At which strain along [100] under uniaxial stress does the minimum optical phonon frequency of Ti2CO2 (I-4m2) come to 156.0 cm⁻¹, to within 0.5 cm⁻¹? This is answered here by PBEsol calculations using VASP. Only the settings 0, +1, +2 and +3 % can be used for runs.

The search is begun at 0 %, where 165.9 cm⁻¹ is found. At the outermost setting used in the first run, the value came out too high, which leaves only the settings on one side. Of these, +1 % is taken next and gives 162.9 cm⁻¹. On a straight line through the last two results the target lies near +3.3 %. This is approximated by +3 %, which gives 156.0 cm⁻¹. With this result inside the tolerance, the search is complete after three runs.